Finding the pressure at which ZrMoSiGe (Pmmm) reaches a target lattice parameter b

Using VASP with PBEsol, we search for the pressure that gives ZrMoSiGe (Pmmm) a lattice parameter b of 3.944 Å, accepting any result within 0.003 Å of this value. Runs are available at 0, 3, 6 and 12 GPa and at no other setting.

Starting at 0 GPa, we obtain 4.009 Å.

As the current result is too high and pressure usually shortens the lattice parameters, the search continues on the side this indicates, with 3 GPa. That run gives 3.992 Å.

A linear estimate based on the two latest runs puts the target near 11.5 GPa. Running at 12 GPa, the nearest available setting, we obtain 3.945 Å.

The result therefore agrees with the target of 3.944 Å within the tolerance, and no further runs are needed.